This study identifies, by calculation, the biaxial strain in the (001) plane required for the mean nearest-neighbour distance of CoNiSi4 (P4/mmm) to equal 2.293 Å within 0.001 Å. All runs use PBEsol as implemented in VASP. Runs are available exclusively at -2, -1, 0, +1 and +2 %, and no intermediate settings were examined.

An initial run at 0 % yields 2.301 Å. The present value is too high. Because stretching a crystal usually moves its atoms apart, the appropriate next setting is -2 %, and this yields 2.288 Å. A linear estimate based on the last two runs places the target near -1.2 %. The closest setting available is -1 %, which yields 2.293 Å. As this matches 2.293 Å within the tolerance, the procedure is complete after three runs.